# Screening crystals that contain silicon for a target minimum direct gap

The task is to find, among 11 crystals that contain silicon, one whose minimum direct gap is 8.341 eV, within 0.100 eV. I calculate candidates one by one with PBEsol in VASP 6.6.1.

Each candidate's mean atomic mass, already known beforehand, is in the table below.

```
candidate,mean atomic mass (u)
ZnSiSbAs (I2_12_12_1),72.54
TiSi2GeO8 (Pm),25.39
Si3SnC4 (Pmm2),31.38
Si2C3 (C2/m),18.44
ZrNb2Si3O12 (P1),30.74
Na2SiSnCO7 (P2_1/m),26.40
Li2SiF6 (P321),17.33
Hf2SiSnO8 (Pm),52.65
TiSiN2O (Cc),23.99
Si7SnC8 (F-43m),25.71
Si4Ge (I-4m2),36.99
```

Earlier results for crystals that contain silicon show that those with a higher mean atomic mass mostly have a smaller minimum direct gap, and I use that to guide the choice.

1. For Si4Ge, the first candidate, the minimum direct gap comes out at 0.396 eV.
2. The value is too low. Next is Li2SiF6, with a lower mean atomic mass of 17.33 u, and it gives 8.286 eV.

This meets the target 8.341 eV within the tolerance, and the search ends with this crystal.